**Dependence of the volume per atom of Ga2InAsP2 (P3m1) on pressure**

The question addressed here is at which pressure the volume per atom of Ga2InAsP2 (P3m1) comes to 21.47 Å³ within 0.08 Å³. Calculations with MS2 in GPAW provide the answer. Calculations are available only at the settings 0, 2, 4 and 6 GPa.

A first calculation at 4 GPa yields 21.98 Å³.

It is known that pressure lowers the volume per atom. As the result so far is too high, the search moves to 6 GPa, where the value is 21.53 Å³. With the result inside the tolerance, the search is complete after two runs.